The pressure is sought at which the lattice parameter c of Sb2Te3 (C2/m) comes to 9.457 Å (tolerance 0.010 Å). Method: PBE+D3(BJ) in GPAW 26.7.0. Runs are possible only at 0, 0.5, 1, 1.5 and 2 GPa.

Start at 1.5 GPa, which gives 9.389 Å.

Pressure usually shortens the lattice parameters. With the value too low, the search moves to 1 GPa, which gives 9.450 Å. The result is close enough to 9.457 Å, so the search is complete after two runs.